# Locating a crystal of specified net spin moment per atom among films with (010) faces

This entry seeks a crystal with a net spin moment per atom of 1.8 μB, within 0.1 μB, among 14 films with (010) faces. Each candidate is calculated in turn with PBEsol, using the unnamed code.

The density of states near the Fermi level of each candidate is known from earlier calculations and is listed below.

<table>
<tr><th>candidate</th><th>crystal structure</th><th>film</th><th>DOS within 0.2 eV of the Fermi level (states/eV per atom)</th></tr>
<tr><td>CoCuAg2(010)</td><td>C2/m</td><td>8.0 Å</td><td>0.830</td></tr>
<tr><td>VMn2CrAs4(010)</td><td>–</td><td>12 Å, V at the surface</td><td>0.879</td></tr>
<tr><td>Fe5Ni(010)</td><td>Cmmm</td><td>5.9 Å</td><td>0.974</td></tr>
<tr><td>Fe2Sb3P(010)</td><td>–</td><td>13 Å, P at the surface</td><td>0.584</td></tr>
<tr><td>TiRuO4(010)</td><td>Cmmm</td><td>9.9 Å</td><td>0.539</td></tr>
<tr><td>FeNi3B4(010)</td><td>Amm2</td><td>7.1 Å</td><td>0.439</td></tr>
<tr><td>TaCrN2(010)</td><td>Cm</td><td>4.1 Å</td><td>0.698</td></tr>
<tr><td>FeCoCu(010)</td><td>–</td><td>8 Å, Cu at the surface</td><td>0.816</td></tr>
<tr><td>Y2Mn2AlSb(010)</td><td>Amm2</td><td>3.9 Å</td><td>0.897</td></tr>
<tr><td>ScMnNi2P2(010)</td><td>Pmc2_1</td><td>20.6 Å</td><td>0.648</td></tr>
<tr><td>Ti2Ru2SeO7(010)</td><td>–</td><td>13 Å, Se at the surface</td><td>0.608</td></tr>
<tr><td>Ti2CrN3(010)</td><td>Immm</td><td>8.3 Å</td><td>0.391</td></tr>
<tr><td>MnFe2Co2(010)</td><td>Imm2</td><td>3.5 Å</td><td>1.269</td></tr>
<tr><td>CoNiRu(010)</td><td>P2_1/m</td><td>6.4 Å</td><td>1.529</td></tr>
</table>

Among films with (010) faces, a higher density of states near the Fermi level has mostly gone with a larger net spin moment per atom in earlier results, and the choice is guided by this. The search begins with FeNi3B4(010), which gives 0.1 μB. The result falls short of the target. The next candidate is therefore Fe5Ni(010), whose density of states near the Fermi level is higher at 0.974 states/eV per atom, and it yields 2.3 μB. Linear estimation from the last two results points to a density of states near the Fermi level near 0.852 states/eV per atom. CoCuAg2(010), whose density of states near the Fermi level is 0.830 states/eV per atom, is the closest left, and it gives 0.4 μB. A linear estimate from the last two results places the target near a density of states near the Fermi level of 0.936 states/eV per atom. The closest remaining candidate is Y2Mn2AlSb(010), at 0.897 states/eV per atom, which yields 1.1 μB. Outcome: no match found. The results gathered, taken together with the rule that steered the search, place the density of states near the Fermi level of the wanted crystal between 0.897 states/eV per atom and 0.974 states/eV per atom. No remaining candidate has a density of states near the Fermi level in that interval. Closest result: Fe5Ni(010), with 2.3 μB.